In this exercise, the density of 10 crystals of two elements is calculated one at a time with vdW-DF-cx in VASP until one comes within 0.400 g/cm³ of 3.984 g/cm³. Below, the known mean atomic mass of each candidate is listed:

```
candidate     structure  mean atomic mass (u)
HfC           rock salt                 95.25
In2Au      antifluorite                142.20
TiO             WC type                 31.93
TiPd             P4/mmm                 77.14
Mg3Sb2            P-3m1                 63.29
GaS            P6_3/mmc                 50.89
BaO2             I4/mmm                 56.44
ScAl          CsCl type                 35.97
TaN           NiAs type                 97.48
CaF2             P4/mmm                 26.02
```

Earlier results for crystals of two elements show that those with a higher mean atomic mass mostly have a higher density, and this guides the choice. Starting with ScAl, the result is 3.164 g/cm³. Since the result is too low, we pick a crystal with a higher mean atomic mass, namely GaS (50.89 u), and get 3.878 g/cm³. That is within the tolerance, so this crystal is the answer, found after two runs.